This workflow looks for the strain along [110] under uniaxial stress that brings the mean nearest-neighbour distance of GaAs (zinc blende) to 2.4356 Å, with a tolerance of 0.0010 Å. The calculations use r2SCAN in VASP 6.6.1. The set of settings for which runs can be carried out is fixed to -2.4, -1.2, 0, +1.2 and +2.4 %.

The starting point is +1.2 %, and the result there is 2.4551 Å. Because stretching a crystal usually moves its atoms apart, and the value so far is too high, the workflow moves to -1.2 %. This run gives 2.4446 Å. The last two results define a straight line that reaches the target at about -3.3 %. Since the closest setting available is -2.4 %, the next run uses it and gives 2.4354 Å. With this result inside the tolerance, the workflow stops, having used three runs in total.